A worked example: the lattice parameter a of ScAuGe (P6_3mc) as a function of the pressure

Suppose we need the lattice parameter a of ScAuGe (P6_3mc) to be 4.312 Å, to within 0.006 Å. At which pressure does that happen? Calculations with PBE in CP2K can tell us. In this tutorial, the only settings we can run are 0, 5, 10 and 15 GPa.

Starting at 10 GPa, the result is 4.273 Å.

So far the value is too low. Since pressure usually shortens the lattice parameters, the next setting should lie on the side this points to, so we try 5 GPa. It gives 4.313 Å.

This result is close enough to the target of 4.312 Å, and the search stops here after two runs.

By interpolating between the runs, we estimate that exactly 4.312 Å is reached at about 5.12 GPa.